### Adjustment of strain along [010] under uniaxial stress to reach a prescribed volume per atom for PbSe2O5 (P2_1/c)

At which strain along [010] under uniaxial stress does the volume per atom of PbSe2O5 (P2_1/c) come to 15.30 Å³, within 0.01 Å³? This is answered by PBEsol calculations carried out in VASP 6.6.1. Results can be obtained at -1.5, -1, -0.5 and 0 % and at no intermediate or additional settings.

Starting at −1.5 %, the result is 15.25 Å³. It is known that stretching a crystal usually gives it more volume. With the current value too low, −0.5 % was therefore chosen next, and 15.35 Å³ was obtained. A straight line through the last two runs reaches the target at about −1.00 %. The nearest available setting is −1 %, which gives 15.30 Å³. This result lies within the tolerance of the target value, so no further runs were made.